For BaSrCd4As4 (P-3m1), the mean nearest-neighbour distance should reach 2.8185 Å, give or take 0.0020 Å. The setting varied is the pressure, and each run uses PET-OMat-S+D3(BJ) in UPET. Runs are available only at the following settings: 0, 0.5, 1 and 2 GPa.

At 0 GPa, the starting point, the result is 2.8343 Å. The value so far is too high. Since pressure usually brings the atoms closer together, the next setting to try is 1 GPa, and it gives 2.8184 Å. That is within the tolerance, so the search ends here.